The task in this entry is to find, among 9 crystals that contain niobium, one whose formation energy is -0.819 eV/atom within 0.100 eV/atom. Each candidate is calculated separately with MACE-MPA-0 in MACE 0.3.16. The following table collects the mean nearest-neighbour distances of the candidates, taken from earlier calculations.

| candidate | mean nearest-neighbour distance (Å) |
|---|---|
| NbAlFe2 (Heusler) | 2.5658 |
| Sr2HfNbO6 (I4/m) | 2.1812 |
| TiTa2NbV2C4 (Pm) | 2.1210 |
| HfTiNb2N4 (Pmm2) | 2.1880 |
| Na3LiNb4N8 (R-3m) | 2.2177 |
| Hf2TiNb2N5 (Immm) | 2.1896 |
| TiNbO4 (Pca2_1) | 1.9628 |
| NbAl6W (C2/m) | 2.6349 |
| HfNb3Se8 (Cmmm) | 2.5638 |

Among crystals that contain niobium, a larger mean nearest-neighbour distance has mostly gone with a higher formation energy in earlier results. I let this guide which candidate to try.

A first calculation, for TiNbO4, gives a formation energy of -2.898 eV/atom. To bring the value up I take HfNb3Se8, whose mean nearest-neighbour distance of 2.5638 Å is larger. It yields -0.752 eV/atom. This crystal fits -0.819 eV/atom, and it ends the search after two runs.